**Choosing from crystals that contain zinc on the basis of band gap**

The 11 crystals that contain zinc considered here are calculated one at a time with PBEsol in GPAW, until one gives a band gap of 2.45 eV within 0.10 eV. The following table gives, for each candidate, the mean nearest-neighbour distance as found in earlier calculations.

```json
[
  {"candidate": "Zn3TeSe2", "structure": "I-4m2", "mean nearest-neighbour distance (Å)": 2.4818},
  {"candidate": "Zn2Hg2Te2SeS", "structure": "P3m1", "mean nearest-neighbour distance (Å)": 2.4979},
  {"candidate": "ZnHgSe2", "structure": "P-4m2", "mean nearest-neighbour distance (Å)": 2.5058},
  {"candidate": "Zn2Ge", "structure": "cubic Laves", "mean nearest-neighbour distance (Å)": 2.7220},
  {"candidate": "MgZn3O4", "structure": "I-42m", "mean nearest-neighbour distance (Å)": 1.9710},
  {"candidate": "KZnF3", "structure": "cubic perovskite", "mean nearest-neighbour distance (Å)": 2.1936},
  {"candidate": "MgZnSeS", "structure": "Pmm2", "mean nearest-neighbour distance (Å)": 2.3994},
  {"candidate": "V2ZnO6", "structure": "C2", "mean nearest-neighbour distance (Å)": 1.7348},
  {"candidate": "ZnBe", "structure": "R-3m", "mean nearest-neighbour distance (Å)": 2.3768},
  {"candidate": "ScZnAu6", "structure": "P4/mmm", "mean nearest-neighbour distance (Å)": 2.8823},
  {"candidate": "HfZnO3", "structure": "R3c", "mean nearest-neighbour distance (Å)": 2.0059}
]
```

Within crystals that contain zinc, earlier work shows that a smaller band gap is mostly found together with a larger mean nearest-neighbour distance, and candidates are chosen accordingly.

Starting with ZnHgSe2, one obtains 0.00 eV. The value lies below the target, so MgZn3O4, whose mean nearest-neighbour distance of 1.9710 Å is smaller, is calculated next, giving 1.26 eV. With the result below the target, V2ZnO6 follows, having a mean nearest-neighbour distance of 1.7348 Å, which is smaller. Its result is 2.51 eV. The result falls within the tolerance of the target, so this is the crystal being sought.